Tuning the volume per atom of RuB2 (Pmmn) by changing the biaxial strain in the (001) plane

The task was to find the biaxial strain in the (001) plane that brought the volume per atom of RuB2 (Pmmn) to 9.305 Å³, within 0.020 Å³. Each run was an r2SCAN calculation done in the unnamed plane-wave code. We could only run calculations at 0, +0.8, +1.6 and +2.4 %, so we limited the search to these settings.

The first run, at 0 %, gave 8.964 Å³. We were too low at this stage. Since stretching a crystal usually gives it more volume, we moved to +1.6 %, on the side that should correct this. That run gave 9.195 Å³. A straight line through the last two runs reached the target at about +2.36 %. The nearest setting available was +2.4 %, which gave 9.311 Å³. This met the target of 9.305 Å³ within the tolerance, so we stopped.